For Si5SnC6 (C2), the volume per atom depends on biaxial strain in the (100) plane. The aim is a value of 11.97 Å³, within 0.02 Å³. The calculations are done with GFN1-xTB in tblite. The settings at which a calculation may be performed are restricted to 0, +0.8, +1.6 and +2.4 %.

A first calculation at +1.6 % gives 11.82 Å³. So far the result was too low. It is known that stretching a crystal usually gives it more volume. That pointed to +2.4 % as the next setting. The run gave 11.96 Å³. This result is within the tolerance. In total the search used two runs.